The minimum optical phonon frequency of ScCl3 (R-3) is to be brought to 80 cm⁻¹, within 1 cm⁻¹, by choosing the biaxial strain in the (0001) plane. Calculations use PBE+D3(BJ) in the unnamed code. Only the settings 0, +1.5, +3 and +4.5 % are available for calculation.

At +1.5 %, the first run yields 78 cm⁻¹. The result is below the target. A second run at 0 % is needed to find the direction. It gives 81 cm⁻¹. The deviation from 80 cm⁻¹ is within the tolerance. In total, the search took two runs.